Among 16 crystals that contain phosphorus, we seek one with a formation energy of -3.3592 eV/atom within 0.0900 eV/atom. The calculations use r2SCAN as implemented in the unnamed plane-wave code, one candidate at a time. Known values of the volume per atom, from earlier calculations, are listed for each candidate in the table.

| candidate | structure | volume per atom (Å³) |
|---|---|---|
| In5SbAsP3 | R3m | 28.076 |
| InP | NiAs type | 21.075 |
| GaIn2B2P5 | R3m | 18.783 |
| GaIn4As2P3 | I-4m2 | 25.672 |
| CoP2 | P2_1/c | 12.929 |
| Ga3In3Sb2As2P2 | Pmm2 | 26.623 |
| YInPt2P | P4/nmm | 19.542 |
| Ga3AsP2 | Imm2 | 21.039 |
| Ta2WMoP4 | Pmm2 | 15.105 |
| AlGa2In3As2P4 | Cm | 23.736 |
| Sr2Au2AsP | P-6m2 | 23.985 |
| Ga2CuPS2 | I-4m2 | 19.168 |
| Ta2BP | R-3m | 14.117 |
| Al2Ga4AsP5 | Pmm2 | 20.743 |
| YPO4 | I4_1/amd | 11.964 |
| Na3PO4 | Pnma | 13.702 |

The choice of candidates follows a trend in earlier results for crystals that contain phosphorus. There, a larger volume per atom mostly comes with a higher formation energy.

Our first candidate, Sr2Au2AsP, yields -1.0538 eV/atom.

The result is too high. We therefore pick a crystal with a smaller volume per atom: YPO4, at 11.964 Å³. It gives -3.3076 eV/atom.

This crystal is therefore the one sought, and the search ends.